Which of 12 crystals of three elements has a band gap of 3.060 eV, within 0.100 eV? We answer this by calculating candidates one by one with PBE in ABINIT 10.8.3.

For each candidate the formation energy is already known from earlier calculations. These values are collected below.

| candidate | structure | formation energy (eV/atom) |
|---|---|---|
| MgAu2C2 | P-3m1 | 1.1923 |
| K2PtCl6 | Fm-3m | -1.2684 |
| TaVO5 | Pmc2_1 | -2.4924 |
| HfGeO4 | Cmmm | -2.4474 |
| Hf2CN | C2/m | -1.4083 |
| KYO2 | R-3m | -2.7380 |
| TiCr3N | R-3m | -0.2574 |
| ZnCd3S4 | Cm | -0.6801 |
| GaBP2 | I2_12_12_1 | -0.2581 |
| CsPbF3 | Amm2 | -2.5144 |
| CdZnS2 | P-4m2 | -0.7204 |
| Al5As2N3 | I-4m2 | -0.7218 |

For crystals of three elements, a higher formation energy mostly goes with a smaller band gap, as earlier results show. We use this to choose among the candidates. The search opens with MgAu2C2, whose band gap is 0.000 eV. The value lies below the target, so the next candidate should have a lower formation energy. We choose K2PtCl6 (-1.2684 eV/atom) and obtain 1.780 eV. Since the result is too low, we move to TaVO5, whose formation energy of -2.4924 eV/atom is lower. Its result is 1.570 eV. With TaVO5 the result moved away from the target, so the formation energy does not account for everything. Since the result is too low, we move to KYO2, whose formation energy of -2.7380 eV/atom is lower. Its result is 4.034 eV. The last two results, taken along a straight line, point to a formation energy of about -2.6409 eV/atom. Among those left, CsPbF3 with -2.5144 eV/atom is nearest, and it gives 3.118 eV. That settles the search: this crystal is the one that was looked for.